### Screening of crystals that contain titanium for formation energy

The task is to identify which of 12 crystals that contain titanium has a formation energy of -0.7963 eV/atom, within 0.1000 eV/atom. The formation energy is calculated for one candidate at a time with PBEsol in GPAW.

The mean atomic mass of each candidate is already known and is listed below.

\begin{tabular}{lrr}
\hline
candidate & structure & mean atomic mass (u) \\
\hline
Hf2TiP2O & I4/mmm & 80 \\
HfTiO4 & P2\_1 & 48 \\
TiNbAlW & P4mm & 88 \\
TiSiGe & Fdd2 & 50 \\
TiNbAlO6 & P4\_2nm & 29 \\
LuTi3H8 & Pm-3m & 27 \\
TiTaSiGe & Pmmm & 82 \\
TiS & NiAs type & 40 \\
Ti3WC4 & I4/mmm & 47 \\
Ti4H7F & P-43m & 18 \\
ZrTiSi2 & Cmmm & 49 \\
Ti5Ag3 & Amm2 & 70 \\
\hline
\end{tabular}

Previous results for crystals that contain titanium suggest that a higher mean atomic mass is mostly accompanied by a higher formation energy. The next candidate is chosen on this basis. Starting with TiSiGe, the calculation yields a formation energy of -0.5719 eV/atom. Since the result exceeds the target, the next candidate should have a lower mean atomic mass. This is Ti3WC4 (47 u), which gives -0.7604 eV/atom. This is the crystal in question, and no further candidates are examined.